How to find the biaxial strain in the (001) plane that gives Si5Ge3 (Pmm2) a wanted volume per atom

Using PET-OMat-S in UPET, we calculate the volume per atom of Si5Ge3 (Pmm2) at several settings of the biaxial strain in the (001) plane, looking for the one that gives 22.343 Å³ within 0.040 Å³. Runs are available at 0, +1, +2 and +3 % and at no other settings.

A first calculation at 0 % yields 21.539 Å³. The value so far is too low. We know that stretching a crystal usually gives it more volume, so the next setting to try is +1 %. It gives 21.810 Å³. Drawing a straight line through the last two results, we expect the target near +3.0 %. We run at +3 %, the closest setting we can use, and get 22.318 Å³. This is within the tolerance of the target, so the search ends here after three runs.